We want to find, among 11 crystals that contain cadmium, a crystal with a band gap of 0.939 eV, allowing 0.040 eV either way. The band gap is calculated one candidate after another with PBEsol in Quantum ESPRESSO. We start from structures that had already been relaxed with PBE. The table below gives the mean atomic mass of each candidate, which is known in advance.

\begin{tabular}{lr}
\hline
candidate & mean atomic mass (u) \\
\hline
ZnCdHgTe3 (P3m1) & 127 \\
MnCdTe2 (R3m) & 106 \\
CdCO3 (R-3c) & 34 \\
CdCu5O6 (P3m1) & 44 \\
ZnCdPb3Se5 (Cm) & 119 \\
CdPb2As2 (Cmc2\_1) & 135 \\
CdNiAu3Se4 (P-43m) & 120 \\
Zn3Cd5SeS7 (R3m) & 66 \\
CaCdAsI (Pmm2) & 89 \\
CdS (wurtzite) & 72 \\
Zn5CdSe3S3 (P3m1) & 64 \\
\hline
\end{tabular}

For crystals that contain cadmium, earlier results indicate that mean atomic mass and band gap mostly run against each other. A higher mean atomic mass tends to mean a smaller value of band gap, and we let this steer the search.

We start with Zn5CdSe3S3, for which the calculation gives 1.007 eV.

We are above the target and therefore move to a higher mean atomic mass. For Zn3Cd5SeS7, at 66 u, we find 0.918 eV.

This is the crystal we were looking for, and it took two runs to find it.